# PbO (single layer): the biaxial strain in its plane at which a target mean nearest-neighbour distance is reached

The mean nearest-neighbour distance of PbO (single layer) is to be brought to 2.324 Å, within 0.001 Å, by choice of the biaxial strain in its plane. Runs at several settings are calculated with PBEsol in the unnamed plane-wave code. The runs are restricted to 0, +0.75, +1.5 and +3 %.

The search is started at 0 %, where 2.318 Å results. Because stretching a crystal usually moves its atoms apart, a value that is too low indicates on which side the next setting should lie. The setting +0.75 % was taken and yielded 2.324 Å. The result lies close enough to the target, and no further runs are needed. In total, two runs were made.